The goal is an elastic constant C11 of 232.86 GPa, within 10.00 GPa, among 11 crystals of four elements. We calculate candidates one by one with r2SCAN in the unnamed plane-wave code.

For each candidate, we already know the volume per atom from previous calculations. The table collects these values.

```
candidate    structure  volume per atom (Å³)
Mg3TeSeS          P3m1                 27.34
Ba2ZrHfO6       P4/mmm                 14.72
HfTa3Al2C2        P3m1                 14.74
Al3GaIn2As6       P3m1                 24.65
ZrHfSiC         P4/mmm                 16.07
Zr2TiTaN4       P4/mmm                 11.10
ZnCd5Se3S3        P3m1                 26.04
GaInCdTe4          I-4                 34.29
ZnCd2Se2S        I-4m2                 25.56
ZnCd3Te2Se2       P3m1                 30.39
Al2GaBiAs2        P3m1                 25.75
```

For crystals of four elements, earlier results link a larger volume per atom to a lower elastic constant C11 in most cases, and we pick candidates accordingly.

1. First comes Mg3TeSeS, with a result of 70.75 GPa.
2. The result is too low. Next comes ZrHfSiC, whose volume per atom is smaller at 16.07 Å³, and it yields 287.89 GPa.
3. We need a lower result, so we take ZnCd2Se2S, with a larger volume per atom of 25.56 Å³. The calculation gives 90.81 GPa.
4. The value falls short, and Al3GaIn2As6 (volume per atom 24.65 Å³, which is smaller) comes next, giving 121.85 GPa.

This search finds no match. Going by the results and the rule that guides the search, the wanted volume per atom lies between 16.07 Å³ and 24.65 Å³. None of the candidates we have not yet tried fall in that window. The best result remains ZrHfSiC's, at 287.89 GPa.